The aim of this search is to find which of 9 crystals that contain copper has a band gap of 3.697 eV, within 0.090 eV. The band gap is calculated for one candidate at a time with r2SCANh in the unnamed plane-wave code. Prior to these calculations, the crystal structures had been relaxed with PBE. The search can draw on the mean atomic mass, which is known for each candidate and listed below.

```json
[
  {"candidate": "ZnCdCu2F8 (Cccm)", "mean atomic mass (u)": 38.07},
  {"candidate": "GaInCu2O4 (P-3m1)", "mean atomic mass (u)": 46.95},
  {"candidate": "AlInCu2S4 (P-3m1)", "mean atomic mass (u)": 49.64},
  {"candidate": "AlInCu2Se4 (P-3m1)", "mean atomic mass (u)": 73.10},
  {"candidate": "AlInCu2O4 (P-3m1)", "mean atomic mass (u)": 41.61},
  {"candidate": "ZnCdCu2F8 (Cmme)", "mean atomic mass (u)": 38.07},
  {"candidate": "ZnCdCu2F8 (I422)", "mean atomic mass (u)": 38.07},
  {"candidate": "NaCuTe (P4/nmm)", "mean atomic mass (u)": 71.38},
  {"candidate": "ScInCu2O4 (P-3m1)", "mean atomic mass (u)": 43.86}
]
```

Among crystals that contain copper, earlier results indicate that a higher mean atomic mass mostly goes with a smaller band gap. The selection of candidates is guided accordingly.

The search started from NaCuTe, for which the calculated band gap is 1.778 eV. The result lies below the target. Accordingly, GaInCu2O4 was selected, whose mean atomic mass of 46.95 u is lower. Its calculation yielded 1.374 eV. The outcome for GaInCu2O4 departs from the rule of thumb, as it moved away from the target. This shows that mean atomic mass alone does not decide the matter. The search goes on. As the value is too low, the search moved to a lower mean atomic mass, taking ZnCdCu2F8 (Cccm) (38.07 u). The outcome was 3.769 eV. The result matches the target of 3.697 eV, so this is the crystal that was looked for.